### Control of the density of Si4SnC5 (I-4) by the pressure

For Si4SnC5 (I-4), we search for the pressure that gives a density of 4.297 g/cm³, within 0.010 g/cm³, using GFN1-xTB as implemented in tblite. We compute this quantity only at 0, 3, 6 and 12 GPa.

At 0 GPa, the calculation yields 4.172 g/cm³. The value so far is too low. Since pressure raises the density, the next run uses 3 GPa, which gives 4.235 g/cm³.

The straight line through the two most recent points crosses the target at roughly 6.0 GPa. Running at 6 GPa, as close as the settings allow, gives 4.295 g/cm³. With this value inside the tolerance around the target of 4.297 g/cm³, the search concludes.

The following table collects every run in the order we carried it out.

```
pressure (GPa),density (g/cm³)
0,4.172
3,4.235
6,4.295
```